**Searching crystals with the half-Heusler structure for a wanted transverse speed of sound**

Here we ask which of 10 crystals with the half-Heusler structure comes within 0.1 km/s of a transverse speed of sound of 3.0 km/s. Calculations with r2SCAN in VASP are run for one candidate after another.

Here is the mean atomic mass of each candidate, known before the search begins.

```
candidate  mean atomic mass (u)
TaFeSb                      120
NbFeSb                       90
PtIrSi                      138
LaPtSb                      152
ZrCoAs                       75
NbFeP                        60
HfNiSi                       88
VNiSi                        46
HfPtGe                      149
NbCoGe                       75
```

Earlier results show that, for crystals with the half-Heusler structure, the transverse speed of sound is mostly lower where the mean atomic mass is higher. This is the rule we use to pick candidates. We begin with NbFeP, which gives 4.1 km/s. The value lies above the target, so we turn to TaFeSb, whose mean atomic mass of 120 u is higher. It comes out at 2.9 km/s. So this crystal is the one we were searching for, and we can stop here.